# Crystals that contain silver with a prescribed bulk modulus

Among 10 crystals that contain silver, one with a bulk modulus of 19.3 GPa, within 2.0 GPa, is sought. Candidates are calculated one at a time with PET-OMat-S+D3(BJ) in UPET.

Earlier calculations give the formation energy of each candidate, as listed in the table below.

| candidate | structure | formation energy (eV/atom) |
|---|---|---|
| NaIn2AgSe4 | I-4 | −0.56 |
| ScAgI4 | P2/m | −1.17 |
| LaAgSe2 | P2_12_12_1 | −1.26 |
| KAgBr2 | P4/mmm | −1.16 |
| YAgTeSe | R3m | −1.02 |
| ScAgBr4 | P2/m | −1.48 |
| Ca3Ag3As2P | P-62c | −0.81 |
| AlGaCuAgTe4 | I-4 | −0.22 |
| ScAgCl4 | P2/m | −1.78 |
| Ag2BiAsS4 | C2/m | −0.23 |

The choice is guided by earlier results for crystals that contain silver, in which the bulk modulus is mostly higher where the formation energy is higher.

Starting with ScAgCl4, the result is 15.2 GPa. This result is too low, so a crystal with a higher formation energy is taken next: ScAgBr4, with a formation energy of −1.48 eV/atom. It gives 17.6 GPa. This crystal matches the target, and the search ends here.